## Looking among crystals that contain phosphorus for one with a given formation energy

Here the task is to pick, out of 14 crystals that contain phosphorus, one whose formation energy is −0.760 eV/atom, within 0.040 eV/atom. Each candidate is run separately with LDA in GPAW. Earlier calculations give the volume per atom of every candidate, listed below.

| candidate | volume per atom (Å³) |
|---|---|
| CaBe2P2 (P-3m1) | 15.25 |
| Al3AsP2 (Imm2) | 20.82 |
| LaFe4P12 (Im-3) | 13.46 |
| Al4As3P (P-43m) | 21.78 |
| K3Cu3P2 (R-3m) | 21.23 |
| In4Bi3P (Amm2) | 26.28 |
| Al2In10Sb10AsP (P1) | 31.03 |
| BaZn2P2 (P-3m1) | 20.78 |
| Al3As2P (P3m1) | 21.59 |
| Rh2P (antifluorite) | 13.60 |
| ZnSiP2 (I-42d) | 18.27 |
| In6As4PN (Pmm2) | 24.34 |
| Nb3AsP2 (C2) | 15.77 |
| TaNbP2 (P-6m2) | 15.27 |

Going by earlier results for crystals that contain phosphorus, those with a larger volume per atom mostly have a higher formation energy. This guides which one to try.

For ZnSiP2, the first candidate, the calculation gives −0.332 eV/atom.

Since the result is above the target, I picked LaFe4P12, with a smaller volume per atom of 13.46 Å³, and got −0.826 eV/atom.

From a linear estimate, the target should be near a volume per atom of 14.10 Å³. Among the remaining crystals, Rh2P (13.60 Å³) is closest and gives −0.781 eV/atom.

Close enough: this is the crystal that was wanted.